We look for the strain along [010] under uniaxial stress that brings the volume per atom of TiNbSi4 (F222) to 14.16 Å³, within 0.02 Å³, using MACE-MPA-0 calculations in MACE. The accessible settings are limited to -3.6, -2.4, -1.2 and 0 %.

At 0 % the first run gives 14.50 Å³. So far the value is too high, and stretching a crystal usually gives it more volume. Hence the next run uses −1.2 %. Result: 14.38 Å³.

A straight line through the last two runs reaches the target at about −3.4 %. The nearest available setting is −3.6 %, which gives 14.15 Å³. The result is close enough to 14.16 Å³, and the search is complete after three runs.